The aim is to find the share of As replaced by P at which the lattice parameter b of LaPd2As2 (I4/mmm) reaches 5.994 Å, within 0.008 Å. Calculations with r2SCAN in the unnamed code are used to answer this. Because the runs were restricted to 0, 25, 50, 75 and 100 %, intermediate settings are not considered here.

The search begins at 25 %, where the result is 6.088 Å. With the result above the target and no direction yet known, a second run at 0 % is needed. It gives 6.124 Å.

From a straight line through the latest two points, the target is expected at about 90 %. The next run therefore uses 100 %, the closest available setting, and yields 5.957 Å. A straight line through the last two runs reaches the target at about 78 %. The nearest available setting is 75 %, which gives 5.999 Å. Since the target of 5.994 Å is met within the tolerance, the search stops here.